Goal: among 11 crystals of space group C2/m that contain oxygen, find one with a Young's modulus of 221.99 GPa within 7.00 GPa. Each candidate is calculated in turn with MACE-MPA-0 using MACE. Listed below is the formation energy for each candidate, taken from earlier calculations.

| candidate | formation energy (eV/atom) |
|---|---|
| LiCu7O4 | -0.668 |
| Ba2LaAg5O6 | -1.445 |
| Zr2TiTaO8 | -3.247 |
| La4AlCuO8 | -3.076 |
| Ca6Ge2SO | -1.310 |
| Lu4ZrSe4O4 | -2.777 |
| HfTi2NbO8 | -3.161 |
| Sr6Si2SO | -1.109 |
| MgCd6O7 | -1.366 |
| GaInAg2O4 | -1.256 |
| Bi4PClO4 | -1.025 |

Guiding the choice is a trend from earlier results for crystals of space group C2/m that contain oxygen: those with a higher formation energy mostly have a lower Young's modulus.

The first candidate is GaInAg2O4, and its Young's modulus comes out as 109.62 GPa. Too low. Turning to a lower formation energy, the next candidate is Lu4ZrSe4O4 (-2.777 eV/atom), which gives 99.64 GPa. Contrary to the rule of thumb, Lu4ZrSe4O4 takes the result away from the target, showing that formation energy is not the whole story. Searching continues. Since the result falls short of the target, Zr2TiTaO8 follows, with a lower formation energy of -3.247 eV/atom, and yields 225.58 GPa. With a result matching 221.99 GPa, this crystal is the one looked for. It took three runs.